## Locating a crystal with a chosen longitudinal speed of sound among crystals that contain germanium

Using r2SCAN in the unnamed plane-wave code, we went through 11 crystals that contain germanium one candidate at a time, looking for one with a longitudinal speed of sound of 6.1 km/s, within 0.2 km/s. The mean atomic mass of each candidate is already available, as the following table shows.

\begin{tabular}{lr}
\hline
candidate & mean atomic mass (u) \\
\hline
Ge3C5 (P-43m) & 34.7 \\
V6GeSn (Pm-3) & 62.1 \\
GeSn3O8 (C2/m) & 46.4 \\
SiGeO4 (Cmmm) & 27.5 \\
FeCoRuGe (R-3m) & 72.1 \\
Si9Ge2Sn (Cm) & 43.1 \\
ZrTi3Ni4Ge4 (P-43m) & 63.3 \\
CoGe2 (I4/mcm) & 68.1 \\
ZrTaGe2 (R-3m) & 104.4 \\
TiMoSi2Ge2 (F222) & 57.5 \\
Si10GeC (Cm) & 30.5 \\
\hline
\end{tabular}

Among crystals that contain germanium, a higher mean atomic mass has mostly gone together with a lower longitudinal speed of sound in earlier results. This trend guides which candidate we try next. We begin with Ge3C5, whose longitudinal speed of sound comes out at 9.2 km/s. The result exceeds the target, which points to a higher mean atomic mass. We therefore take FeCoRuGe (72.1 u) and obtain 6.0 km/s. This is within the tolerance of the target value, so this crystal is the one we were looking for, found after two runs.